In this example we search for a value of the strain along the line at right angles to a shortest lattice vector under uniaxial stress. At that value, the minimum direct gap of ZrPtS4 (single layer) should be 1.921 eV, give or take 0.006 eV. We use HSE06@PBE in GPAW for every run. The structures used here were not relaxed with the same method. They were relaxed beforehand with PBEsol. Only the following settings can be chosen for a run: -2, -1, 0, +1 and +2 %.

Our starting point is 0 %. There the calculation gives 1.976 eV. This value is too high. One run does not tell us which way to go. So we make a second run at -2 %, which gives 1.920 eV.

This result is within the tolerance. No more runs are needed. If we interpolate between the runs, we can go one step further. Exactly 1.921 eV would be reached near -1.96 %.